Which strain along [010] under uniaxial stress yields a volume per atom of 11.65 Å³ (within 0.01 Å³) for YScNb2O8 (P1)? We answer with PBE calculations in VASP 6.6.1. Only -1.5, -1, -0.5 and 0 % are available as settings for the runs.

The first run, at −1 %, gives 11.69 Å³. We know that stretching a crystal usually gives it more volume. With the current value too high, this points to −1.5 %, which yields 11.66 Å³. This matches the target 11.65 Å³ within the tolerance, so no further run is needed. The search uses two runs.